The question is which of 11 crystals of space group R3m that contain carbon has a density of 6.6 g/cm³, within 0.2 g/cm³. The density is calculated for one candidate at a time with PET-OMAD-S in UPET.

For each candidate, the mean atomic mass is already available:

```
candidate   mean atomic mass (u)
Si6Ge3PbC4                 45.83
Ti2TaMoC4                  52.58
ZrNbSiC                    56.06
Li2Sn2C3                   41.05
Si3GeC4                    25.62
GeSn4C5                    60.75
HfNbSiC                    77.87
NbSiGeC                    51.41
Si9C5                      22.34
TaWSiC                    101.22
TiNbSiC                    45.22
```

Since earlier results for crystals of space group R3m that contain carbon show that a higher density is mostly found together with a higher mean atomic mass, the candidates were chosen accordingly. The search begins with Si9C5. Its density comes out as 3.0 g/cm³. As the result is below the target, NbSiGeC was chosen next for its higher mean atomic mass (51.41 u). This gives 5.1 g/cm³. A straight line through the last two results puts the target at a mean atomic mass of about 72.17 u. Of the remaining candidates, HfNbSiC comes nearest (77.87 u), and it gives 8.9 g/cm³. From a straight line through the two most recent results, a mean atomic mass of about 61.85 u is expected to meet the target. GeSn4C5, with 60.75 u, is nearest among those left and yields 6.5 g/cm³. The result lies within tolerance, so this is the crystal being searched for.